We look for the biaxial strain in the (001) plane that gives CuBS2 (I-42d) a volume per atom of 13.85 Å³, within 0.01 Å³, using PBEsol calculations in Quantum ESPRESSO. You may choose from -0.5, 0, +0.5 and +1 %, and no other settings are possible.

At -0.5 %, the first run gives 13.67 Å³. So far the result is too low, and it is known that stretching a crystal usually gives it more volume. The search therefore continues with 0 % and obtains 13.74 Å³. Drawing a straight line through the last two results gives an estimate of about +0.79 %. We run at +1 %, the nearest available setting, and get 13.85 Å³. This result lies within the tolerance, and the search ends here.

For reference, here are the runs just described, listed in the order in which they were done.

```
strain (%)  volume per atom (Å³)
-0.5                       13.67
0                          13.74
1                          13.85
```